Among 12 point defects in crystals that contain arsenic, which one has a change in volume per atom close to -0.96 %? We accept anything within 0.20 %. Each run is a PBE calculation in Quantum ESPRESSO.

Earlier calculations already give the distance to the site's neighbours for each candidate. The table shows them.

\begin{tabular}{lrrr}
\hline
candidate & crystal structure & defect & mean distance to neighbours (Å) \\
\hline
AlGa3InAs5 & Imm2 & 20\% Si & 2.471 \\
Nb6AsP5 & C2 & 16.7\% Ti & 2.544 \\
Ga2AsN & P3m1 & 25\% Ge & 2.455 \\
ScAlInAs3 & P3m1 & 16.7\% C & 2.430 \\
NaScAg2As2 & P-62m & Ca-doped, cell of 36 atoms & 3.280 \\
Ga5SbAs2P2 & R3m & Hg-doped, cell of 30 atoms & 2.624 \\
AlGaSbAs & P3m1 & 25\% O & 2.339 \\
Ga3As2P & P3m1 & Se-doped, cell of 24 atoms & 2.611 \\
Ga4SbAs3 & R3m & 25\% Si & 2.473 \\
CaFe2As2 & I4/mmm & 25\% Ru & 2.397 \\
Ga5Sb2As2P & Imm2 & 20\% Pb & 2.932 \\
Al4AsP3 & Amm2 & Hg-doped, cell of 32 atoms & 2.576 \\
\hline
\end{tabular}

We can lean on earlier results for point defects in crystals that contain arsenic. In those, the change in volume per atom is mostly larger where the distance to the site's neighbours is larger. So we pick candidates with that in mind.

1. The search begins with AlGaSbAs with 25% O. Its change in volume per atom is -3.01 %.
2. The value is below the target. Next comes a crystal with a larger distance to the site's neighbours: Ga4SbAs3 with 25% Si, at 2.473 Å. Its result is -0.58 %.
3. A linear estimate from the last two points says the distance to the site's neighbours should be about 2.452 Å. The closest remaining candidate is Ga2AsN with 25% Ge, with 2.455 Å. Its result is -0.84 %.

That is close enough to the target. This crystal is the one, and it took three runs to find.